Which of 13 crystals that contain gallium has a minimum direct gap of 3.32 eV, within 0.20 eV? We calculate the minimum direct gap one candidate at a time with B3PW91 in VASP. We used structures previously relaxed at the r2SCAN level. The candidates and their known mean atomic mass are as follows.

```json
[
  {"candidate": "Ga2CuAgO4", "structure": "P-6m2", "mean atomic mass (u)": 47},
  {"candidate": "GaIn5N6", "structure": "P3m1", "mean atomic mass (u)": 61},
  {"candidate": "GaIn5Sb6", "structure": "P3m1", "mean atomic mass (u)": 115},
  {"candidate": "Ga2O3", "structure": "C2/m", "mean atomic mass (u)": 37},
  {"candidate": "Ga2Se3", "structure": "Imm2", "mean atomic mass (u)": 75},
  {"candidate": "LiGaO2", "structure": "I4_1/amd", "mean atomic mass (u)": 27},
  {"candidate": "ZnGaNO", "structure": "Pmc2_1", "mean atomic mass (u)": 41},
  {"candidate": "Ga2Te3", "structure": "Imm2", "mean atomic mass (u)": 104},
  {"candidate": "Ga4SbAs3", "structure": "P6_3mc", "mean atomic mass (u)": 78},
  {"candidate": "GaIn5P6", "structure": "P3m1", "mean atomic mass (u)": 69},
  {"candidate": "GaIn5As6", "structure": "P3m1", "mean atomic mass (u)": 91},
  {"candidate": "Ga2S3", "structure": "Imm2", "mean atomic mass (u)": 47},
  {"candidate": "Ga4SbP3", "structure": "P6_3mc", "mean atomic mass (u)": 62}
]
```

Earlier results for crystals that contain gallium show that those with a higher mean atomic mass mostly have a smaller minimum direct gap, which guides our choice among them. Starting with Ga2Se3, we obtain a minimum direct gap of 2.01 eV. The value is too low, and Ga2CuAgO4, having a lower mean atomic mass of 47 u, is therefore examined. It gives 3.30 eV. That matches the target of 3.32 eV, so this is the crystal sought.